## Searching crystals that contain gallium for a target minimum direct gap

Out of 13 crystals that contain gallium, we want one whose minimum direct gap comes to 2.41 eV, with a tolerance of 0.05 eV. The minimum direct gap is computed with r2SCAN+D3(BJ) in GPAW, one candidate after another.

For each candidate, the mean nearest-neighbour distance is known from previous calculations:

```
candidate   structure  mean nearest-neighbour distance (Å)
Ga3CuP2S2       P-4m2                                 2.32
GaIn3S4          P3m1                                 2.48
Ga4SeS3          P3m1                                 2.37
Al3GaAs2P2       P3m1                                 2.39
GaInSe2           R3m                                 2.55
Ga3InN4          P3m1                                 1.97
Ga2SeS            R3m                                 2.40
Ga2In2Se3S       P3m1                                 2.52
Al2GaP3            Cc                                 2.36
GaN          wurtzite                                 1.96
GaIn3S4            Pm                                 2.44
AlGa2Sb3        I-4m2                                 2.64
Ga2HgS4           I-4                                 2.33
```

For crystals that contain gallium, earlier results suggest that the mean nearest-neighbour distance and the minimum direct gap move in opposite directions: a larger mean nearest-neighbour distance mostly means a smaller minimum direct gap. The choice of candidate follows this rule.

We start with Ga2SeS, which gives 1.75 eV.

To bring the result up, we choose Ga3CuP2S2, whose mean nearest-neighbour distance of 2.32 Å is smaller. Its result is 1.08 eV.

The result for Ga3CuP2S2 breaks the rule of thumb, a reminder that the mean nearest-neighbour distance is not the only factor. The search continues. We are below the target. The next crystal, GaN, has a smaller mean nearest-neighbour distance (1.96 Å) and gives 2.38 eV.

That matches the target within the tolerance, and the search ends with this crystal.